### BaHfTi2O7 (Imma): volume per atom as controlled by pressure

Using r2SCAN in the unnamed plane-wave code, the pressure was adjusted from run to run to bring the volume per atom of BaHfTi2O7 (Imma) to 12.069 Å³, within 0.050 Å³. The available settings are limited to 0, 4, 8, 12 and 16 GPa.

Starting at 0 GPa, the value obtained is 12.318 Å³.

It is known that pressure lowers the volume per atom. As the value at this point was too high, 4 GPa was chosen next and returned 12.054 Å³.

The value is accepted, being within the tolerance, and the search ends.